# A search for a set formation energy across crystals that contain tantalum

Goal: pick, from 11 crystals that contain tantalum, a crystal with a formation energy of -3.57 eV/atom within 0.06 eV/atom. The formation energy comes from r2SCAN runs in VASP 6.6.1, one candidate at a time. For each candidate, the mean nearest-neighbour distance is known from earlier calculations and appears in the following table.

```
candidate,mean nearest-neighbour distance (Å)
TaNb3P4 (Cm),2.534
YTaO4 (P2/c),1.979
HfTa2NbV2C4 (Pm),2.140
Ta2NbMoP4 (Pmm2),2.500
TaPt2W5 (P-4m2),2.586
Zr2TaNbN4 (P2_1/m),2.222
Ti4Ta3VC8 (C2/m),2.168
Ta2Mo2Si5Ge3 (Amm2),2.655
Ti2TaN3 (R32),2.168
TaRuPb2O6 (P4/mmm),2.128
Ta2Nb2RuMoN6 (P-6),2.059
```

Within crystals that contain tantalum, a larger mean nearest-neighbour distance mostly means a higher formation energy, as earlier results show. This trend steers the selection.

The first calculation, for TaPt2W5, returns a formation energy of -0.05 eV/atom.

Above target. Next comes YTaO4, with a smaller mean nearest-neighbour distance (1.979 Å), and the result is -3.60 eV/atom.

That result matches the target within the tolerance, and this crystal is the one the search looks for.